We search 9 crystals that contain indium for an effective hole mass of 0.486 mₑ within 0.020 mₑ, computing one candidate at a time with r2SCAN in the unnamed plane-wave code.

The following table shows, for each candidate, the band gap that earlier calculations report.

```
candidate           band gap (eV)
Zn3In3As2PTe3 (Cm)            0.7
In5BP6 (Cm)                   0.9
Ga3InN4 (P3m1)                1.1
InP (zinc blende)             1.0
In2Ag2SeS3 (C2)               0.7
Al5InAs6 (C222)               1.8
In2TeS4 (I4/m)                1.9
Ga3InSbAs3 (Cm)               0.3
AlGaIn2Sb4 (P-4m2)            0.4
```

Among crystals that contain indium, those with a larger band gap mostly have a larger effective hole mass in earlier results, and this guides our choice.

The search begins with In5BP6. The calculation yields an effective hole mass of 0.206 mₑ. The result lies below the target. You move to a larger band gap and pick InP (1.0 eV), which yields 0.165 mₑ. The result for InP moves away from the target, against the rule of thumb, so the band gap is not all that counts. The search continues. To raise the value, you take Ga3InN4, with a larger band gap (1.1 eV), and obtain 0.473 mₑ. The value is close enough to 0.486 mₑ, so this crystal is the answer.